## Fermi velocity of TaMnB2 (Amm2) as a function of biaxial strain in the (010) plane

Goal: find the biaxial strain in the (010) plane at which TaMnB2 (Amm2) has a Fermi velocity of 3.11 ×10⁵ m/s, within 0.01 ×10⁵ m/s. We use PBEsol calculations in the unnamed code. Values are available at -0.75, 0, +0.75 and +1.5 %. Other settings have no entries.

The search begins at 0 %, with a result of 3.07 ×10⁵ m/s.
Too low. A single run gives no direction, so we try +1.5 %. The result is 3.02 ×10⁵ m/s.
A linear estimate from the last two runs gives about −1.20 %. We run at the nearest setting, −0.75 %, and get 3.10 ×10⁵ m/s.
The target is met within the tolerance. The search ends after three runs.